I am searching for the pressure that brings the mean nearest-neighbour distance of WSiSn2O8 (R3m) to 1.7448 Å, within 0.0005 Å. Each run is a PET-MAD-S 1.6 calculation in UPET. The settings open to me are 0, 0.5, 1 and 2 GPa, and nothing else.

The first run, at 0 GPa, gives 1.7504 Å.

Result is too high. From physics, pressure usually brings the atoms closer together. Next I ran 0.5 GPa, and it gave 1.7478 Å.

Drawing a straight line through the last two points puts the target near 1.08 GPa. At 1 GPa, the nearest available, the result is 1.7451 Å.

That matches 1.7448 Å within tolerance. Done.